We want to find the biaxial strain in the (0001) plane at which InN (wurtzite) has a Poisson's ratio of 0.3128, to within 0.0020, using PBEsol calculations in Quantum ESPRESSO. Calculations are available only at the following settings: 0, +1.2, +2.4 and +3.6 %.

At 0 %, the first run gives 0.3243.

Starting at the limit of the range, the first run gave too high a value. The remaining settings all lie on one side of it. Of these, +1.2 % comes next. Its run gives 0.3123.

The result lies within the tolerance of the target value, so no further runs are needed.